# Search for a target defect formation energy among boron interstitials

To identify which of 9 boron interstitials has a defect formation energy of -0.656 eV within 0.100 eV, we compute the defect formation energy of individual candidates sequentially with r2SCAN+rVV10 in the unnamed code.

Previously calculated values of the maximum shift of a host atom are available for all candidates and are reported in the table that follows.

| candidate | crystal structure | defect | max. shift of a host atom (Å) |
|---|---|---|---|
| Ta4Co3 | P6/mmm | B interstitial, cell of 29 atoms | 0.55 |
| ThNi2 | cubic Laves | B interstitial, cell of 25 atoms | 0.39 |
| Sc2AlSi2 | P4/mbm | B interstitial, cell of 31 atoms | 0.08 |
| W3Mo2N5 | Cm | B interstitial, cell of 31 atoms | 0.79 |
| Ti3O | P-31c | B interstitial, cell of 49 atoms | 0.02 |
| BN | zinc blende | B interstitial, cell of 33 atoms | 0.69 |
| TaS2 | R3m | B interstitial, cell of 25 atoms | 0.20 |
| CoSi | P2_13 | B interstitial, cell of 33 atoms | 0.30 |
| Mg3BN3 | P4/mmm | B interstitial, cell of 57 atoms | 0.72 |

The choice of the next candidate is informed by earlier results for boron interstitials, in which the defect formation energy tends to be higher where the maximum shift of a host atom is larger.

1. The initial candidate, the B interstitial in ThNi2, returns a defect formation energy of 0.334 eV.
2. With the result too high, the B interstitial in CoSi is selected for its smaller maximum shift of a host atom (0.30 Å). Its calculated value is 3.381 eV.
3. For the B interstitial in CoSi, the value departed from the target against expectation, so the maximum shift of a host atom alone does not determine the outcome. The search proceeds nonetheless. With the result too high, the B interstitial in Ti3O is selected for its smaller maximum shift of a host atom (0.02 Å). Its calculated value is -0.696 eV.

Accordingly, this is the crystal in question, and the search ends here.